Using the unnamed code with PBEsol, we determined which uniaxial strain along z brings the minimum direct gap of BN (P6_3/mmc) to 4.38 eV, allowing a deviation of 0.01 eV. Runs are available at -3, -2.4, -1.8, -1.2, -0.6 and 0 % and at no other settings.

Starting at 0 %, we obtain 4.49 eV. Since the first run was made at an extreme setting and the value obtained was too high, the remaining settings all lie on one side. Of these, -1.8 % is the next, and it gives 4.42 eV.

The last two values, joined by a straight line, point to about -2.83 %. Since -3 % is the closest available setting, it was used next and gives 4.38 eV. The search therefore ends at -3 %, with 4.38 eV, after three runs.